At which biaxial strain in the (001) plane does the density of Ni4Si3Ge (Pm) reach 6.400 g/cm³, within 0.008 g/cm³? We answer this with a series of PET-OMat-S calculations in UPET. Because the runs could be performed only at 0, +1, +2 and +3 %, the search for the wanted value is restricted to these settings.

A first calculation at 0 % gives 6.505 g/cm³. The value so far was too high. Because stretching a crystal usually lowers its density, the next run used +1 %, which gave 6.453 g/cm³. From the last two runs, a linear estimate puts the target at roughly +2.0 %. At +2 %, the closest setting available, the result is 6.400 g/cm³. This lies within the tolerance, so the search ends here.